AlCuO2 (R-3m): finding the right share of Al replaced by La for a target band gap

What share of Al replaced by La puts the band gap of AlCuO2 (R-3m) at 2.019 eV? Within 0.020 eV is good enough. We try settings one by one with PBEsol in VASP 6.6.1. The choices are 0, 33.3, 66.7 and 100 %. Those are the only settings we can run.

First run: 66.7 %. Result: 2.108 eV. We're above the target. Which way to move? One run can't say. So we try 0 %, and get 1.943 eV. A linear estimate from the last two runs says about 31 %. Closest available is 33.3 %. It gives 2.021 eV. Close enough to 2.019 eV. We can stop.

To sum up, here are all the runs in the order we made them.

| share replaced (%) | band gap (eV) |
|---|---|
| 66.7 | 2.108 |
| 0 | 1.943 |
| 33.3 | 2.021 |